Finding the strain along [0001] under uniaxial stress that gives YAlIn2O6 (R3) a target volume per atom

We look for the strain along [0001] under uniaxial stress at which YAlIn2O6 (R3) has a volume per atom of 11.924 Å³, within 0.010 Å³, and run PBEsol calculations in Quantum ESPRESSO to find it. A run is possible at -0.8, 0, +0.8 and +1.6 %, and at no setting in between or beyond.

At 0 %, the first calculation yields 11.952 Å³. Because the value is too high and stretching a crystal usually gives it more volume, the search chooses -0.8 % next. That run returns 11.903 Å³. The search ends without a match. The target of 11.924 Å³ lies between the results for the neighbouring settings -0.8 % and 0 %, yet both miss the tolerance. Of the two, -0.8 % comes closest with 11.903 Å³. Linear interpolation puts the target at roughly -0.46 %.